We require a crystal, from 11 crystals of space group F222 that contain oxygen, whose formation energy is -2.04 eV/atom (tolerance 0.03 eV/atom). Each candidate is calculated in turn with VASP at the PBE+U level.

Earlier calculations give the following values of volume per atom for the candidates.

\begin{tabular}{lr}
\hline
candidate & volume per atom (Å³) \\
\hline
Mn5CdO8 & 12.2 \\
MgMn4CoO8 & 11.3 \\
RbK2Co2O4 & 16.6 \\
Na4Mn3Cr3O12 & 10.8 \\
Li4Cr3Ni3O12 & 9.5 \\
Cs3Ni2O4 & 19.6 \\
Mn3Cr3Ag4O12 & 12.1 \\
V3Mn3Tl4O12 & 14.0 \\
Li4Mn3In3O12 & 11.4 \\
Li4Sc3Mn3O12 & 10.7 \\
Li4V3Co3O12 & 9.6 \\
\hline
\end{tabular}

Earlier results for crystals of space group F222 that contain oxygen show that those with a larger volume per atom mostly have a higher formation energy. This guides the choice of candidates.

The first candidate is V3Mn3Tl4O12, with a formation energy of -1.54 eV/atom.

The value exceeds the target. We therefore moved to Na4Mn3Cr3O12, whose volume per atom is smaller at 10.8 Å³, and obtained -1.90 eV/atom.

From the last two results, a linear estimate puts the target at a volume per atom of roughly 9.6 Å³. Among those left, Li4V3Co3O12 is nearest with 9.6 Å³. It yielded -2.02 eV/atom.

This is the crystal sought, and the search ends after three runs.